# Search among crystals of space group R-3m by band gap

Which of 12 crystals of space group R-3m has a band gap of 8.7 eV, within 0.3 eV, is determined by calculating the band gap for one candidate at a time with mBJ in VASP. The calculations were performed on structures relaxed in advance with LDA.

Known values of mean atomic mass for all candidates are given in the following table.

| candidate | mean atomic mass (u) |
|---|---|
| NaScO2 | 24.99 |
| LiAlS2 | 24.51 |
| LiGaO2 | 27.17 |
| LiAlO2 | 16.48 |
| AlAgO2 | 41.71 |
| LiAlTe2 | 72.28 |
| ScAgO2 | 46.21 |
| Sr3P2O8 | 34.83 |
| RbScO2 | 40.61 |
| LiAlSe2 | 47.97 |
| KScO2 | 29.01 |
| ScTlO2 | 70.33 |

Among crystals of space group R-3m, a higher mean atomic mass has mostly gone with a smaller band gap in earlier results. The choice of candidate is guided by this. The first candidate is ScTlO2, with a calculated band gap of 1.3 eV. A lower mean atomic mass is sought because the last value is too low. The candidate LiAlO2 (16.48 u) is taken and gives 8.7 eV. This result is close enough to 8.7 eV, and the crystal is taken as the one sought. In total, two runs were made.